To find which of 11 crystals that contain aluminium reaches an estimated Vickers hardness of 6.30 GPa (within 0.30 GPa), candidates were run one by one with PET-OMAD-S in UPET 0.3.1. For each candidate, the formation energy is already known from earlier calculations:

| candidate | structure | formation energy (eV/atom) |
|---|---|---|
| Al8AsP7 | R3m | -0.549 |
| AlGaIn4Sb6 | P3m1 | -0.072 |
| AlGa2InAs4 | P-42m | -0.297 |
| AlIn2As3 | I-4m2 | -0.264 |
| AlB2PN2 | P3m1 | -0.670 |
| Al4GaIn2N7 | Imm2 | -0.883 |
| Al4AsP3 | I-42m | -0.533 |
| Al2GaAsN2 | I-4m2 | -0.586 |
| GaAlAs2 | P3m1 | -0.365 |
| Al5SbAs4 | R3m | -0.348 |
| AlGaIn4P6 | Cm | -0.281 |

Among crystals that contain aluminium, a higher formation energy has mostly gone with a lower estimated Vickers hardness in earlier results, and the search uses this as a guide. AlB2PN2 was calculated first and gives 18.43 GPa. With the result too high, the search moves to AlGaIn4Sb6, whose formation energy is -0.072 eV/atom, a higher value. It yields 3.23 GPa. A straight line through the last two results puts the target at a formation energy of about -0.193 eV/atom. Of the remaining candidates, AlIn2As3 comes nearest (-0.264 eV/atom), and it gives 4.14 GPa. That is too low, so a crystal with a lower formation energy is next: GaAlAs2, with a formation energy of -0.365 eV/atom. It gives 5.38 GPa. The value is below target. A lower formation energy should help, so Al4AsP3 (formation energy -0.533 eV/atom) was run next and gives 6.17 GPa. Since this crystal fits, the search stops after five runs.